Lutetium-doped crystals: a search by change in volume per atom

In this exercise I search 12 lutetium-doped crystals for a change in volume per atom of 0.6 %, within 0.1 %, calculating one candidate at a time with r2SCAN in the unnamed code. Earlier calculations give the distance to the site's neighbours for each candidate, as listed here.

```
candidate	crystal structure	defect	mean distance to neighbours (Å)
ZnSnP2	I-42d	Lu-doped, cell of 40 atoms	2.6267
LaY3O6	P3m1	Lu-doped, cell of 40 atoms	2.1782
Y2O3	C2/m	Lu-doped, cell of 30 atoms	2.3417
CsCaH3	R-3m	Lu-doped, −1% biaxial strain in the (111) plane, cell of 35 atoms	2.1246
RbLaS2	R-3m	Lu-doped, cell of 28 atoms	2.7562
ScSbO4	I-4	Lu-doped, cell of 48 atoms	2.0621
La2Mg17	R-3m	Lu-doped, cell of 38 atoms	3.7459
ThTiB4	Cmmm	Lu-doped, cell of 24 atoms	2.8723
LaInPd2	P6_3/mmc	Lu-doped, cell of 32 atoms	3.0224
CaMgZn4As4	P2/m	Lu-doped, cell of 40 atoms	2.8979
HfNb3O6	R-3	Lu-doped, cell of 40 atoms	2.1848
ThIr2	cubic Laves	Lu-doped, cell of 24 atoms	3.1730
```

Earlier results for lutetium-doped crystals show that those with a larger distance to the site's neighbours mostly have a smaller change in volume per atom. I use this to choose the next candidate.

The first candidate is Lu-doped ThTiB4, and its change in volume per atom comes out as -2.5 %.

I need a higher value, so I go to a crystal with a smaller distance to the site's neighbours. For Lu-doped ScSbO4, with 2.0621 Å, I get 1.4 %.

From a linear estimate through the last two results, I expect the target near a distance to the site's neighbours of 2.2283 Å. The closest remaining candidate is Lu-doped HfNb3O6, at 2.1848 Å. It yields 0.6 %.

That fits 0.6 % within the tolerance, and the search ends after three runs.